A target band gap among crystals of space group P4_2/nmc

The target is a band gap of 5.434 eV, within 0.300 eV. The candidates are 11 crystals of space group P4_2/nmc. Each is calculated in turn with HSE06 in VASP. A separate relaxation with PBEsol gave the crystal structures.

The following table shows the mean atomic mass for each candidate. These values are known in advance.

```
candidate  mean atomic mass (u)
NaBH4                       6.3
Mg4OF6                     20.7
Hg3P2                     132.7
CsInCl4                    64.9
ZrS2                       51.8
CsScCl4                    53.3
ZrO2                       41.1
Cd3P2                      79.8
ZrSe2                      83.1
Zn3P2                      51.6
Cu3P2                      50.5
```

Earlier results for crystals of space group P4_2/nmc show a pattern. Those with a higher mean atomic mass mostly have a smaller band gap. This guides the choice. The first calculation is for Zn3P2. It yields 1.159 eV. Too low. The next candidate needs a lower mean atomic mass. We take Mg4OF6, at 20.7 u. The result is 7.306 eV. A straight line through the last two results puts the target at a mean atomic mass of about 30.1 u. Among those left, ZrO2 comes nearest, at 41.1 u. It gives 5.729 eV. This matches the target of 5.434 eV. The crystal sought is found after three runs.